Finding the share of Li replaced by Cs that gives LiBr (rock salt) a chosen shear modulus

Calculations with PBEsol in VASP are used to find out at which share of Li replaced by Cs the shear modulus of LiBr (rock salt) equals 6.35 GPa, within 0.20 GPa. Only the following settings are available for runs: 0, 25, 50, 75 and 100 %.

Starting at 25 %, we find 8.94 GPa.

We are above the target and do not yet know in which direction the value falls, so a second run is made at 50 %. It yields 6.95 GPa.

Still short of the target, we go on in the same direction to 75 %, which yields 6.21 GPa.

This result is close enough to the target of 6.35 GPa, and we stop here after three runs.